The search covers 12 crystals that contain oxygen and seeks a volume per atom of 14.827 Å³, within 0.300 Å³. Each step is one rev-vdW-DF2 calculation in VASP 6.6.1.

For all candidates, the mean atomic mass is already available:

| candidate | mean atomic mass (u) |
|---|---|
| ReMoO6 (Amm2) | 47.27 |
| InGe2SbO5 (P3m1) | 51.31 |
| CuSn3O4 (I4mm) | 60.46 |
| YTaO4 (P-4m2) | 55.64 |
| P3H5O10 (P-1) | 14.33 |
| MgTi2GeO6 (R3) | 28.87 |
| KScO2 (R-3m) | 29.01 |
| Ge3SnO6 (R3) | 43.26 |
| PbO (Pbcm) | 111.60 |
| TaSn2BiO6 (Pmm2) | 72.33 |
| CuPbO2 (P4mm) | 75.69 |
| Au2TeO3 (Pma2) | 94.92 |

In earlier results for crystals that contain oxygen, mean atomic masses and volumes per atom mostly rise together. A higher mean atomic mass thus suggests a larger volume per atom.

The search starts with InGe2SbO5, which gives 15.869 Å³. The result is above the target. A lower mean atomic mass is needed, so Ge3SnO6 (43.26 u) comes next and gives 14.665 Å³. This is the crystal sought, and the search stops here after two runs.